The target is a volume per atom of 9.47 Å³ for TiAl2PbO6 (I-42m), within 0.05 Å³. The setting to vary is the pressure. Each run uses MACE-MPA-0 in MACE. The choice of setting is limited to 0, 5, 10, 15 and 20 GPa.

The first run is at 0 GPa. It gives 10.45 Å³.

The value so far is too high. We know that pressure lowers the volume per atom. So the next setting is 5 GPa. It gives 10.13 Å³.

A straight line through the last two runs reaches the target at about 15.3 GPa. The nearest available setting is 15 GPa. It gives 9.66 Å³.

The last two runs give a straight line. It reaches the target at about 19.0 GPa. We run at 20 GPa, the nearest setting, and get 9.47 Å³.

This is within the tolerance. The search ends.